## Finding a crystal with a wanted change in volume per atom among mercury-doped crystals

Which of these 9 mercury-doped crystals reaches a change in volume per atom of -0.4 %, to within 0.1 %? To find out, we run r2SCAN calculations in the unnamed plane-wave code, one crystal after another. Earlier calculations give the distance to the site's neighbours of all candidates, collected in the following table.

| candidate | crystal structure | defect | mean distance to neighbours (Å) |
|---|---|---|---|
| Ag2SiTe3 | Cmc2_1 | Hg-doped, cell of 36 atoms | 2.874 |
| InP | wurtzite | Hg-doped, cell of 48 atoms | 2.553 |
| TaAlCo2 | Heusler | Hg-doped, cell of 32 atoms | 2.660 |
| In | hcp | Hg-doped, cell of 36 atoms | 3.328 |
| Sc6InCd | P-6m2 | Hg-doped, cell of 48 atoms | 3.167 |
| Al2Os | I4/mmm | Hg-doped, −1.6% biaxial strain in the (001) plane, cell of 48 atoms | 2.845 |
| ScGaO3 | Cm | Hg-doped, cell of 30 atoms | 2.319 |
| ZnSiP2 | I-42d | Hg-doped, cell of 40 atoms | 2.505 |
| BeCdGe2P4 | I-4 | Hg-doped, cell of 40 atoms | 2.498 |

Among mercury-doped crystals, a larger distance to the site's neighbours has mostly gone with a smaller change in volume per atom in earlier results, and the search uses this to choose candidates. The first candidate is Hg-doped InP, and its change in volume per atom comes out at -0.1 %. Too high, so we pick a candidate with a larger distance to the site's neighbours. Hg-doped TaAlCo2 has 2.660 Å and gives 1.1 %. This did not go as the rule of thumb suggested: Hg-doped TaAlCo2 took us further from the target, so there is more to it than the distance to the site's neighbours. We need to come down, so we try Hg-doped Sc6InCd, whose distance to the site's neighbours of 3.167 Å is larger. The calculation gives -0.4 %. Since the value is within the tolerance, this is the crystal the search was meant to find.